### Tuning the effective hole mass of CaS (rock salt) by share of S replaced by Te

This run series determines the share of S replaced by Te at which the effective hole mass of CaS (rock salt) reaches 0.322 mₑ, within 0.005 mₑ. Each run is an LDA calculation in PySCF. The calculations start from structures that had already been relaxed with PBEsol. Runs are possible only at the following settings: 0, 25, 50, 75 and 100 %.

A first calculation is made at 0 %. It returns 0.450 mₑ. The first run used the setting at one end of the range, and its value is too high. Only settings on one side of it remain. The next run uses 50 %. It gives 0.321 mₑ. This meets the tolerance. The workflow ends the search. The exact target of 0.322 mₑ corresponds to about 49.6 %, interpolated from the runs.